The question is which of 14 crystals that contain magnesium reaches a band gap of 1.364 eV, within 0.200 eV. Candidates are calculated one after another using r2SCAN in VASP.

Known formation energy of the candidates, taken from earlier calculations:

```
candidate      structure  formation energy (eV/atom)
Mg3Zn2Pb3S8         C2/m                     -0.9878
BaMg2O3             Immm                     -2.9152
Mg4TiSnO8          F-43m                     -2.8668
Mg4As2Se           P-6m2                     -0.7763
MgCd3O4             Cmmm                     -1.6413
MgAg2C2O6            R-3                     -1.4754
MgHgO2              R-3m                     -1.7035
MgMn6Sn6          P6/mmm                     -0.0544
MgAl4PbO8          F-43m                     -2.8333
Mg2Ge2Te3S3           Cm                     -0.4527
Mg2SiGeSn2O10         Cm                     -2.2412
Sr2MgGe2O7       P-42_1m                     -2.6488
Mg2GeO4            I-42d                     -2.5269
Mg2ZnSi2GeP6          Cm                     -0.2598
```

Among crystals that contain magnesium, a higher formation energy has mostly gone with a smaller band gap in earlier results, so that guides which candidate to try. Starting with Mg2ZnSi2GeP6: 0.000 eV. To raise the result, the next crystal has a lower formation energy: Mg3Zn2Pb3S8, at -0.9878 eV/atom. Its calculation gives 1.283 eV. The search ends here, with this crystal as the answer.